Finding the thickness of a film with (010) faces that gives NbW (Cmmm) its desired density of states near the Fermi level

At which thickness of a film with (010) faces does the density of states near the Fermi level of NbW (Cmmm) reach 0.879 states/eV per atom, within 0.020 states/eV per atom? Calculations with r2SCAN in VASP are used to answer this question. The geometries were not optimised in these calculations but taken from an earlier relaxation with LDA. Within this study, a crystal can be computed at 4.5, 6.7, 9 and 11.2 Å only.

A first calculation at 4.5 Å yields 1.090 states/eV per atom. Since the first run already used an extreme setting and its result came out too high, there was no choice about the direction of the next step. That step was 6.7 Å, with a result of 0.893 states/eV per atom. The search is complete after two runs: at 6.7 Å the value is 0.893 states/eV per atom, within the tolerance.